Here, 13 crystals that contain gold are candidates, and the task is to find one whose density of states near the Fermi level is 1.225 states/eV per atom, within 0.040 states/eV per atom. Density of states near the Fermi level is calculated for each in turn with revTPSS in VASP 6.6.1. PBEsol was used beforehand to relax the crystal structures.

For every candidate, the mean atomic mass is known in advance:

```
candidate  structure  mean atomic mass (u)
AuPd3Sn4        C2/m                 123.9
Cu3Au3Sn2      P-6m2                 127.4
Ti6AuIr         Pm-3                  84.5
AlNi6Au       P4/mmm                  72.0
In2Au3Sn        C2/m                 156.5
Ni3Au           Pmmm                  93.3
MnInNiAu       F-43m                 106.4
AgAu2Sn2    I4_1/amd                 147.8
In2Au3Sb        C2/m                 157.1
InAu2Pd         Pmmm                 153.8
Ag3Au3Sn2      P-6m2                 144.0
Cu3AuSn4        C2/m                 107.8
Ag3AuSn4        C2/m                 124.4
```

Guiding the choice here is a trend from earlier results for crystals that contain gold, in which a higher mean atomic mass mostly comes with a lower density of states near the Fermi level.

In2Au3Sn is the first candidate. Its density of states near the Fermi level is 0.293 states/eV per atom.

Too low. Next comes Ti6AuIr, whose mean atomic mass is lower at 84.5 u, and it gives 1.203 states/eV per atom.

The search is complete, since this crystal's result is within the tolerance.